### Finding the strain along [1-100] under uniaxial stress that gives GaAlN2 (R3m) the wanted transverse strain

For GaAlN2 (R3m), I look for the strain along [1-100] under uniaxial stress that brings the transverse strain to 0.121 %, with a tolerance of 0.020 %. Each run is a PBEsol calculation in VASP 6.6.1. For this question, I am limited to -1, -0.5, +0.5 and +1 %.

My first run is at +0.5 %. The result is -0.122 %.

My result is too low at this point. Since a crystal that is stretched in one direction usually shrinks across it, the next setting should be -1 %. It gives 0.255 %.

The linear estimate from the last two runs puts the target at about -0.47 %. The nearest setting I can use is -0.5 %, and there I get 0.126 %.

The result is close enough to the target, so I end the search after three runs.

The following table gives all of these runs in the order in which I made them.

```
strain (%)  transverse strain (%)
0.5                        -0.122
-1                          0.255
-0.5                        0.126
```